The longitudinal speed of sound as a criterion for choosing among crystals that contain hydrogen

This section searches 13 crystals that contain hydrogen for a longitudinal speed of sound of 3.289 km/s, with a tolerance of 0.100 km/s. The calculations use PBEsol in VASP and proceed candidate by candidate.

Previous calculations supply the volume per atom for all candidates. They are listed below.

```
candidate             structure  volume per atom (Å³)
K4HF3                     Pm-3m                  19.2
CsMnH3         cubic perovskite                  13.9
NaLi3H4                   Pm-3m                   9.6
SrSbH                       R3m                  25.3
Ba3Al3SiGe2H3                R3                  20.5
CsKH2                    P4/mmm                  27.2
NaAgH2O2                   Pma2                  10.2
Na2InH4ClO4              P4/nmm                  13.1
AlGa3H12                   R-3m                  12.0
NaHO                     P2_1/m                  10.3
Li2HI                    P4/mmm                  20.0
KMgHBr2                    Pmmm                  22.8
KHCl2                    I4/mcm                  23.1
```

Among crystals that contain hydrogen, a larger volume per atom has in earlier results mostly gone together with a lower longitudinal speed of sound. The search draws on this tendency.

The first candidate is AlGa3H12. Its longitudinal speed of sound comes out as 5.793 km/s. The value lies above the target. A larger volume per atom is called for, and KMgHBr2, at 22.8 Å³, gives 4.018 km/s. The last two results define a straight line. It reaches the target at a volume per atom of roughly 27.2 Å³, so CsKH2, at 27.2 Å³, is next. Its value is 2.962 km/s. A straight line through the last two results puts the target at a volume per atom of about 25.8 Å³. Among the remaining candidates, SrSbH comes nearest with 25.3 Å³, and it gives 3.305 km/s. The result falls within the tolerance around the target. This crystal is therefore the one looked for, found after four runs.